LiBiO2 (P4mm): biaxial strain in the (100) plane required for a target minimum direct gap

For LiBiO2 (P4mm), the biaxial strain in the (100) plane giving a minimum direct gap of 1.580 eV within 0.006 eV is located with PBE+D3(BJ) calculations in Quantum ESPRESSO 7.5. Runs exist for 0, +1.5, +3 and +4.5 % and for no other setting.

The calculation at 0 % comes first and gives 1.646 eV.

The first run, at the limit of the available settings, gave too high a value. Only the settings on one side are left, and +3 % is tried next: 1.532 eV.

A straight line through the last two runs reaches the target at about +1.7 %. The nearest available setting, +1.5 %, gives 1.583 eV.

This lies within tolerance, so the search stops after three runs.

Below, each run is listed in the order in which it was carried out.

```
strain (%),minimum direct gap (eV)
0,1.646
3,1.532
1.5,1.583
```